**Which share of Al replaced by Si gives AlRu (CsCl type) the wanted mean nearest-neighbour distance**

Using UPET with PET-OMAD-S, we vary the share of Al replaced by Si for AlRu (CsCl type) until its mean nearest-neighbour distance comes to 2.556 Å, within 0.003 Å. Runs are possible only at 0, 25, 50, 75 and 100 %, so the answer is limited to these settings.

We start at 50 % and obtain 2.538 Å. This is too low, and one run does not show which way to go. A second run at 75 % gives 2.526 Å. Wrong direction: the next run goes to 25 %, on the opposite side, and yields 2.555 Å. The target is reached at 25 %, where the value is 2.555 Å.